The density of SrS (rock salt) as a function of share of Sr replaced by Ba

At what share of Sr replaced by Ba would the density of SrS (rock salt) reach 3.723 g/cm³, within 0.030 g/cm³? Calculations with PBE in VASP 6.6.1 were used to find out. Only a fixed set of settings was available for the simulations: 0, 25, 75 and 100 %.

The first run, at 100 %, gave 4.181 g/cm³.

Since the first run, at one end of the settings, had landed too high, the remaining candidates all lay on one side of it. The calculation at 75 % followed and returned 4.029 g/cm³.

The last two runs, joined by a straight line, pointed to roughly 25 %. At 25 %, the closest setting on offer, the result was 3.723 g/cm³.

This matched 3.723 g/cm³ closely enough, and the search was complete.

The following table gathers the runs described so far, from first to last.

| share replaced (%) | density (g/cm³) |
|---|---|
| 100 | 4.181 |
| 75 | 4.029 |
| 25 | 3.723 |